**Searching crystals that contain copper for a given elastic constant C11**

To find which of 11 crystals that contain copper reaches an elastic constant C11 of 282 GPa (within 5 GPa), I ran EAM in LAMMPS on one candidate after another. Earlier calculations give the volume per atom of each candidate, listed in the table below.

| candidate | structure | volume per atom (Å³) |
|---|---|---|
| Co3NiCu5Pt | P4mm | 11.676 |
| Co3CuAg2 | P3m1 | 13.483 |
| Zr2FeCu3 | R-3m | 13.967 |
| TaCu | R-3m | 14.318 |
| Fe7Cu | Fm-3m | 11.939 |
| FeCu3 | P4/mmm | 11.883 |
| AlCu7Ag8 | P3m1 | 15.139 |
| Fe6NiCu | P4/mmm | 11.842 |
| CoCu2Pt | R3m | 12.328 |
| Co3Ni4Cu | P3m1 | 11.143 |
| AlCu2Pt | P-3m1 | 13.208 |

Among crystals that contain copper, a larger volume per atom has mostly gone with a lower elastic constant C11 in earlier results. I relied on that when picking candidates. For AlCu7Ag8, my first candidate, the elastic constant C11 is 161 GPa. The value is too low, so CoCu2Pt is tried next for its smaller volume per atom of 12.328 Å³. It gives 226 GPa. To bring the value up, Co3Ni4Cu is chosen for its smaller volume per atom (11.143 Å³). Result: 280 GPa. So this is the crystal I was looking for.